The question is which of 12 crystals of space group I4/mmm that contain germanium has a mean nearest-neighbour distance of 2.740 Å, within 0.010 Å. To answer it, the mean nearest-neighbour distance is calculated with PBEsol in VASP, one candidate after the other.

For every candidate, the mean atomic mass is known in advance and given below.

| candidate | mean atomic mass (u) |
|---|---|
| ScZn2Ge2 | 64 |
| CeNi2Ge2 | 81 |
| SrGe4 | 76 |
| SrAu2Ge2 | 125 |
| CaCo2Ge2 | 61 |
| SrPd2Ge2 | 89 |
| BaGe2P2 | 69 |
| ZrAgGe | 91 |
| GdFe2Ge2 | 83 |
| CaNi2Ge2 | 61 |
| LaScGe | 85 |
| Co4NiGe10 | 68 |

Earlier results indicate that, for crystals of space group I4/mmm that contain germanium, the mean nearest-neighbour distance is mostly larger where the mean atomic mass is higher. The choice of candidates follows this pattern.

The search begins with ZrAgGe. Its mean nearest-neighbour distance is 2.724 Å.

The result lies below the target. The next candidate therefore has a higher mean atomic mass: SrAu2Ge2, at 125 u, which gives 2.734 Å.

That matches the target of 2.740 Å, so this is the crystal that was sought.